We search for the biaxial strain in the (0001) plane at which the density of InGaZnO4 (R3m) reaches 6.07 g/cm³ within 0.01 g/cm³, computing each run with PBE in VASP 6.6.1. The setup permits runs at -2, -1, 0, +1 and +2 %. No intermediate or further settings enter the calculation.

We begin with a run at 0 %. It gives 6.11 g/cm³.

So far the value is too high. We know that stretching a crystal usually lowers its density. The next run therefore uses +1 % and returns 6.05 g/cm³.

Between the adjacent settings 0 % and +1 % the result passes the target of 6.07 g/cm³, but neither value is close enough. The best available is +1 %, which gives 6.05 g/cm³. A linear estimate puts the target at about +0.7 %.